Calculations with r2SCAN in VASP determine at which biaxial strain in the (11-20) plane the band gap of ZnS (P6_3mc) comes to 2.763 eV within 0.003 eV. The available settings are limited to -0.5, 0, +0.5 and +1 %.

We start at 0 % and obtain 2.758 eV.

Since one run alone does not reveal the direction and the value is too low, we try +1 % next and obtain 2.632 eV.

The value moves away from the target. We therefore turn to -0.5 %, on the opposite side, and obtain 2.773 eV.

The target of 2.763 eV falls between the results of the adjacent settings -0.5 % and 0 %. Both miss the tolerance, so the search finds no suitable setting. The best of the two is 0 %, which gives 2.758 eV, and a straight line between the results meets the target at about -0.17 %.

All runs from the procedure above appear in the following table in the order we carried them out.

| strain (%) | band gap (eV) |
|---|---|
| 0 | 2.758 |
| 1 | 2.632 |
| -0.5 | 2.773 |